### ZrB2 (P6/mmm): adjusting share of Zr replaced by Ta to reach a wanted volume per atom

The aim here is a volume per atom of 10.108 Å³ for ZrB2 (P6/mmm), accurate to 0.050 Å³, and the setting to vary is the share of Zr replaced by Ta. All runs use PET-OMAD-S in UPET. We should keep in mind that runs can only be made at the following settings: 0, 33.3, 66.7 and 100 %.

We begin at 66.7 % and obtain 9.319 Å³. The result lies below the target, and one run alone does not tell us the direction. At 0 % we get 10.077 Å³. With this the target of 10.108 Å³ is reached within the tolerance, and the search ends after two runs.